## Tuning the lattice parameter a of Co2Ge (P6_3/mmc) through the pressure

For Co2Ge (P6_3/mmc), the goal is a lattice parameter a of 3.9677 Å, with a tolerance of 0.0020 Å. The setting to vary is the pressure, and each run is a PBE calculation in VASP 6.6.1. The available runs cover 0, 2, 4, 6 and 8 GPa and nothing in between.

The search opens at 0 GPa, where the result is 4.0001 Å. It is known that pressure usually shortens the lattice parameters. With the current value too high, the search moves to 2 GPa and obtains 3.9885 Å.

A straight line through the last two runs reaches the target at about 5.6 GPa. The nearest available setting is 6 GPa, which gives 3.9669 Å. This result falls inside the tolerance, and the search stops here.